**Searching crystals that contain scandium for a target band gap**

The task is to find which of 8 crystals that contain scandium has a band gap of 3.692 eV, within 0.100 eV. We calculate the band gap for one candidate at a time with r2SCAN in VASP.

The table below lists the mean nearest-neighbour distance of each candidate, taken from earlier calculations.

```
candidate          mean nearest-neighbour distance (Å)
Y2ScAlN4 (P2/m)                                   2.26
ScAl2InO6 (P-3m1)                                 1.92
Sc3AlInN5 (Imm2)                                  2.18
Y2ScAlO6 (P4/mmm)                                 2.03
Sc3CoC4 (Immm)                                    1.87
Sc8TeSe7 (C2/m)                                   2.71
Y2Sc3Al3N8 (Cm)                                   2.07
ScAlO3 (C2/m)                                     1.82
```

For crystals that contain scandium, earlier results suggest that the mean nearest-neighbour distance and the band gap move in opposite directions: a larger mean nearest-neighbour distance mostly means a smaller band gap. The choice of candidate follows this rule.

We start with Sc8TeSe7, which gives 0.000 eV. Too low. We pick Y2Sc3Al3N8, whose mean nearest-neighbour distance is smaller at 2.07 Å, and obtain 1.280 eV. Since the result is too low, the next candidate should have a smaller mean nearest-neighbour distance. We take ScAlO3 (1.82 Å) and get 4.752 eV. From a straight line through the last two results, the target should sit at a mean nearest-neighbour distance of about 1.90 Å. ScAl2InO6, with 1.92 Å, is the nearest remaining candidate and gives 3.624 eV. With this result, the crystal we were after has been found.